Calculations with rigid-ion Morse in LAMMPS 22 Jul 2025 determine the biaxial strain in the (0001) plane at which MgZn5O6 (P3m1) has a mean nearest-neighbour distance of 1.975 Å, to within 0.001 Å. Runs are available only at -2, -1, 0, +1 and +2 %.

The first run, at 0 %, gives 1.965 Å.

The result so far is too low, and stretching a crystal usually moves its atoms apart. This points to +1 %, which gives 1.971 Å.

The last two runs, joined by a straight line, put the target near +1.7 %. The run at +2 %, the closest setting available, gives 1.976 Å.

The target is 1.975 Å, and this result is within tolerance. The search ends after three runs.